PBEsol calculations in VASP locate the shear strain between [11-20] and [1-100] that gives Al3GaO6 (R3) a band gap of 4.673 eV, within 0.005 eV. The available runs cover 0, +1.5, +3 and +4.5 % and no settings in between.

At +3 %, the first run yields 4.716 eV. With the value too high and only one run done, we test 0 % to find the direction. It returns 4.774 eV. A linear estimate from the last two results points to roughly +5.2 %, so the next run goes to +4.5 %, the closest available setting, and returns 4.676 eV. That meets the target of 4.673 eV within the tolerance, and the search stops.